**Selecting one of the crystals of space group P4mm that contain copper by volume per atom**

I looked among 9 crystals of space group P4mm that contain copper for a volume per atom of 15.0 Å³, within 0.4 Å³. The volume per atom was calculated for one candidate after another, with PBE in the unnamed code. Below, each candidate is listed with its known mean atomic mass.

| candidate | mean atomic mass (u) |
|---|---|
| Cu3Sn2Bi3 | 132 |
| In3Cu3Sn2 | 97 |
| AlCuO2 | 31 |
| TiAlCu2 | 50 |
| Mg2ZnCuS4 | 38 |
| Mn2FeCo2Ni2Cu | 58 |
| Co2CuAg | 72 |
| Co2CuPd | 72 |
| HfAlCu2 | 83 |

Among crystals of space group P4mm that contain copper, earlier results show that those with a higher mean atomic mass mostly have a larger volume per atom. I used this to guide the choice.

For the first candidate, Co2CuAg, the volume per atom is 13.0 Å³. Since the result is too low, the next candidate has a higher mean atomic mass. I chose HfAlCu2 (83 u), which gives 15.2 Å³. This crystal meets the target of 15.0 Å³, and I ended the search here.